Selecting a crystal with a set density from crystals of space group Pmmn that contain nitrogen

Goal: a density of 9.747 g/cm³, within 0.200 g/cm³, among 8 crystals of space group Pmmn that contain nitrogen. One candidate per run, calculated with SevenNet-l3i5 in SevenNet.

Each candidate is listed with its known mean atomic mass:

| candidate | mean atomic mass (u) |
|---|---|
| InBN2 | 38 |
| Y4AlInN6 | 48 |
| Sc3InN4 | 38 |
| HfTiN2 | 64 |
| TaNbN2 | 75 |
| HfVN2 | 64 |
| Zr2CN | 52 |
| ScBN2 | 21 |

For crystals of space group Pmmn that contain nitrogen, the density is mostly higher where the mean atomic mass is higher, according to earlier results. The next candidate is chosen on this basis.

Starting with Zr2CN, the result is 6.777 g/cm³.

Since the value is too low, the next candidate is TaNbN2, whose mean atomic mass is higher (75 u). Result: 11.460 g/cm³.

This is too high, so the next candidate has a lower mean atomic mass: HfTiN2, with 64 u. It gives 9.828 g/cm³.

The search stops here, since this crystal matches 9.747 g/cm³.